# Finding the biaxial strain in the (010) plane that gives Ta4WMo3N8 (C2/m) the wanted volume per atom

So here's the problem: for Ta4WMo3N8 (C2/m), what biaxial strain in the (010) plane gives a volume per atom of 10.681 Å³, to within 0.010 Å³? We'll work it out with r2SCAN calculations in VASP 6.6.1. We can only run the calculation at a fixed set of settings, namely 0, +0.75, +1.5 and +2.25 %.

We start at 0 % and get 10.414 Å³. The current value is too low. It is known that stretching a crystal usually gives it more volume. Following that, the next setting is +0.75 %, with a result of 10.508 Å³. A linear estimate from the last two points puts the target near +2.13 %. So we go to +2.25 %, the closest available setting, and get 10.687 Å³. Since this is within the tolerance of the target value, there is no need for another run.